Which biaxial strain in the (10-10) plane gives InN (wurtzite) a mean nearest-neighbour distance of 2.1749 Å, within 0.0010 Å? Runs with AM05 in SIESTA are used to find it. Runs are available only at -4.5, -3, -1.5 and 0 %.

The first run, at -1.5 %, gives 2.1629 Å.

The last result was too low. The next setting was chosen on the side indicated by a known effect. That effect is that stretching a crystal usually moves its atoms apart. With 0 %, the value is 2.1746 Å.

No further runs are needed. The tolerance is met.